### Crystals that contain copper screened for a target basal-plane product of resistivity and mean free path

Among 12 crystals that contain copper, the task is to find one with a basal-plane product of resistivity and mean free path of 5.9 ×10⁻¹⁶ Ω m², within 0.3 ×10⁻¹⁶ Ω m². The basal-plane product of resistivity and mean free path is calculated with PBEsol in GPAW 26.7.0, one candidate at a time.

Earlier calculations give the volume per atom of each candidate, as listed below.

```
candidate  structure  volume per atom (Å³)
LaCu2Ge2      I4/mmm                 17.68
CoCu          P4/mmm                 10.99
Al3CoCu         P3m1                 13.90
ZnNiCu2       P4/mmm                 11.46
AlNiCu          I4mm                 11.76
CuRh           P-3m1                 12.80
Al2CuAu         P3m1                 15.27
CuIr          P4/mmm                 12.93
LiCu          P4/mmm                 12.52
AlCuAg2        I-4m2                 14.86
ZrAlCuAg        P4mm                 16.16
CuPd3         I4/mmm                 13.90
```

Earlier results for crystals that contain copper show that those with a larger volume per atom mostly have a larger basal-plane product of resistivity and mean free path. This guides the choice of candidates. Starting with ZnNiCu2, the calculated basal-plane product of resistivity and mean free path is 9.4 ×10⁻¹⁶ Ω m². Since the value is too high, the next choice is CoCu, with a smaller volume per atom of 10.99 Å³. The result is 6.1 ×10⁻¹⁶ Ω m². That value is close enough to 5.9 ×10⁻¹⁶ Ω m², so this crystal is the one sought, found after two runs.